# Finding the biaxial strain in the (001) plane at which ScAs (rock salt) reaches a target electron mean free path at 300 K

We want the biaxial strain in the (001) plane at which ScAs (rock salt) has an electron mean free path at 300 K of 27.10 nm. A tolerance of 0.30 nm is allowed. The runs use PBEsol in the unnamed code. Runs are possible only at -2.4, -1.2, 0, +1.2 and +2.4 %.

The first run is at 0 %. It gives 27.73 nm. This is too high. One run does not show which way to go. So a second run is made at -1.2 %. It gives 28.66 nm. The last two runs define a straight line. It meets the target at roughly +0.8 %. At +1.2 %, the nearest setting, we get 26.41 nm. We stop here with no setting found. The results for 0 % and +1.2 % lie on either side of 27.10 nm, and no setting lies between them. Both miss the tolerance. The closest result is 27.73 nm, from 0 %. The target would be reached at about +0.6 % on a straight line.